We searched for the biaxial strain in the (001) plane at which CoPdSbAs (Pmm2) had a mean nearest-neighbour distance of 2.496 Å, allowing a deviation of 0.002 Å. All runs used PET-OMAD-S in UPET 0.3.1. We restricted ourselves to -2.4, -1.2, 0, +1.2 and +2.4 %, because no calculations could be carried out at any other setting.

We started at 0 % and got 2.487 Å. At this point the value was too low. We knew that stretching a crystal usually moves its atoms apart, so we chose +2.4 % as the next setting, on the side that this pointed to. It gave 2.500 Å. From the last two points, a straight line gave about +1.7 % for the target. The nearest available setting was +1.2 %. It gave 2.495 Å. That result fell within the tolerance of the target, and we ended the search after three runs.

The table below lists all the runs described above, in the order in which they were made.

| strain (%) | mean nearest-neighbour distance (Å) |
|---|---|
| 0 | 2.487 |
| 2.4 | 2.500 |
| 1.2 | 2.495 |